### A target maximum zone-centre phonon frequency without LO shift among crystals that contain cadmium

Which of 11 crystals that contain cadmium has a maximum zone-centre phonon frequency without LO shift of 239.7 cm⁻¹, within 6.0 cm⁻¹? We calculate the maximum zone-centre phonon frequency without LO shift for one candidate at a time with PET-OMAD-S in UPET.

The mean atomic mass needs no new calculation. The values for all candidates are these:

```
candidate             structure  mean atomic mass (u)
SrCaCd4As4                 C2/m                 87.70
KCdCl3         cubic perovskite                 51.57
Cd3SeS2                   P-3m1                 80.05
Al2CdPd                 Heusler                 68.20
Li4In2CdPd                  R3m                 59.53
CdAgIrSn                   P2_1                132.80
Cd3TeSeS                   Imm2                 95.98
Zn2CdHg3Se3S3              P31m                 98.17
CdO                    P4_2/mnm                 64.20
Cd3Te2S                   I-4m2                104.08
Y2CdS4                    I-42d                 59.78
```

Previous results for crystals that contain cadmium point to a simple trend, in which those with a higher mean atomic mass mostly have a lower maximum zone-centre phonon frequency without LO shift. The choice of candidates follows this trend. We start with Zn2CdHg3Se3S3, which gives 293.7 cm⁻¹. The result is above the target, so we pick a crystal with a higher mean atomic mass. Cd3Te2S, at 104.08 u, gives 234.0 cm⁻¹. This crystal meets the target of 239.7 cm⁻¹ within the tolerance, which ends the search after two runs.